### Matching the band gap of BaHf2PbO6 (P4/mmm) to a target through the pressure

At which pressure does the band gap of BaHf2PbO6 (P4/mmm) reach 4.96 eV, within 0.01 eV? Calculations with HSE06@PBE in GPAW answer this. The geometries come from an earlier PBEsol relaxation. Runs are available only at 0, 2.5, 5 and 7.5 GPa.

The first run, at 0 GPa, gives 4.85 eV. Since the first run was already at an end of the range and came out too low, all remaining settings lie on one side. 2.5 GPa is next and gives 4.90 eV. A straight line through the last two runs reaches the target near 5.5 GPa. The nearest available setting, 5 GPa, gives 4.95 eV. The result is within tolerance, which ends the search after three runs.